# Screening crystals of space group I-4m2 by effective hole mass

Which of 9 crystals of space group I-4m2 has an effective hole mass of 0.25 mₑ, within 0.04 mₑ? We calculate the effective hole mass for one candidate at a time, with AM05 in SIESTA. Earlier calculations give the minimum direct gap of each candidate:

```
candidate  minimum direct gap (eV)
NaLu2AgO4                     2.29
Al2In3N5                      0.59
Mg4PNCl2                      1.66
MgZn4O5                       1.24
Mg4SbNCl2                     0.63
Al2In3P5                      1.30
ScTaO4                        2.94
Al3Sb2As                      0.97
Al2In3As5                     0.40
```

Among crystals of space group I-4m2, a larger minimum direct gap mostly goes with a larger effective hole mass, according to earlier results. This helps us choose.

1. Starting with ScTaO4, we get an effective hole mass of 1.91 mₑ.
2. To come down, we choose Mg4SbNCl2, whose minimum direct gap is smaller, at 0.63 eV. Its result is 0.54 mₑ.
3. That is too high, so the next crystal should have a smaller minimum direct gap: Al2In3As5, with 0.40 eV. It gives 0.08 mₑ.
4. A straight line through the last two results puts the target at a minimum direct gap of about 0.48 eV. Of the crystals left, Al2In3N5 (0.59 eV) comes nearest, and it gives 0.24 mₑ.

This is the crystal we were looking for.